# Searching among crystals of space group I4/mmm that contain tantalum for a given elastic constant C33

One of 14 crystals of space group I4/mmm that contain tantalum is wanted whose elastic constant C33 is 141 GPa within 9 GPa. The elastic constant C33 comes from PBEsol runs in the unnamed code, one crystal per run. Table: formation energy of each candidate, from earlier calculations.

```
candidate  formation energy (eV/atom)
Ta3Pd2                         -0.307
Ta8Pt                          -0.196
TaNb2W5                        -0.076
HfTaGe                         -0.621
Ta3Nb2                          0.003
Ta8Pd                          -0.095
TaNi3                          -0.387
HfTa3C4                        -0.783
Hf6Ta                           0.123
TaMo2                          -0.171
TaGa3                          -0.229
Ta2CuIr                        -0.209
TaPt2                          -0.750
TaNb7                          -0.005
```

Earlier results for crystals of space group I4/mmm that contain tantalum show that those with a higher formation energy mostly have a lower elastic constant C33. This guides the choice of candidates. Ta3Pd2 comes first and gives 288 GPa. Since that is too high, TaNb7, with a higher formation energy of -0.005 eV/atom, is next. Result: 271 GPa. Above the target. Next is Hf6Ta, whose formation energy is higher at 0.123 eV/atom, with a result of 139 GPa. This crystal matches the target value 141 GPa, so the search stops after three runs.